## Exercise: setting the lattice parameter c of AlGaIn2O6 (P-6m2) by changing the pressure

In this exercise, we look for the pressure at which AlGaIn2O6 (P-6m2) has a lattice parameter c of 11.986 Å, to within 0.010 Å. The calculations use SevenNet-l3i5 in SevenNet. The settings you can choose from are 0, 3, 6 and 9 GPa, and nothing in between can be run.

Our first run is at 3 GPa. The result is 12.056 Å.

So far the value is too high. Since pressure usually shortens the lattice parameters, the next run uses 9 GPa, which gives 11.925 Å.

A linear estimate based on the last two runs points to about 6.2 GPa. We take the nearest available setting, 6 GPa, which gives 11.988 Å.

This lies within the tolerance of the target, so no further runs are needed.